The density of crystals of two elements and the search for a wanted value

The aim of this search is to find which of 8 crystals of two elements has a density of 3.9 g/cm³, within 0.1 g/cm³. The density is calculated with RPBE+D3 in VASP 6.6.1 for one candidate at a time.

For all candidates the mean atomic mass is available in advance, as shown below.

| candidate | structure | mean atomic mass (u) |
|---|---|---|
| CdS | wurtzite | 72 |
| GeS2 | P4_2/nmc | 46 |
| ZnS | zinc blende | 49 |
| GaBi | zinc blende | 139 |
| LiBr | zinc blende | 43 |
| InN | zinc blende | 64 |
| HgSe | zinc blende | 140 |
| CuBr | zinc blende | 72 |

Earlier results suggest a useful rule for crystals of two elements: where the mean atomic mass is higher, the density is mostly higher as well. The search followed this rule in choosing candidates.

The first candidate is GeS2, and its density comes out as 3.3 g/cm³. Since the result lies below the target, the next candidate should have a higher mean atomic mass. This is InN, with 64 u, and its calculation gives 6.6 g/cm³. A straight line through the last two results puts the target at a mean atomic mass of about 49 u. Of the remaining candidates, ZnS comes nearest, with 49 u, and it gives 4.1 g/cm³. Within the three runs that were made, no crystal reached the target. The remaining window for the mean atomic mass, bounded by 46 u below and 49 u above, follows from the results and from the rule that directed the search, and none of the untried candidates lies inside it. The nearest value obtained was that of ZnS, 4.1 g/cm³.